### What biaxial strain in the (0001) plane gives La5YO9 (R3) the band gap we are after

Our target is a band gap of 5.340 eV for La5YO9 (R3), within 0.030 eV, and the setting to vary is the biaxial strain in the (0001) plane. Each run is an HSE06@PBE calculation in GPAW. Each structure had first been relaxed with PBE, a separate method from that used for the calculations themselves. Any answer has to come from a short list, since runs are available at 0, +1.2, +2.4 and +3.6 % and nowhere in between.

At +3.6 %, the starting point, the result is 5.292 eV. The search began at an extreme setting, and the result came out too low. That leaves settings on one side only. Trying +1.2 % next gives 5.558 eV. With the target caught between the runs at +1.2 % and +3.6 %, the natural next step is +2.4 %, between the two, which yields 5.422 eV. No setting meets the target of 5.340 eV. It lies between the values for the adjacent settings +2.4 % and +3.6 %, and both fall outside the tolerance. +3.6 % comes closest, with 5.292 eV. A simple linear interpolation puts the crossing point at around +3.2 %.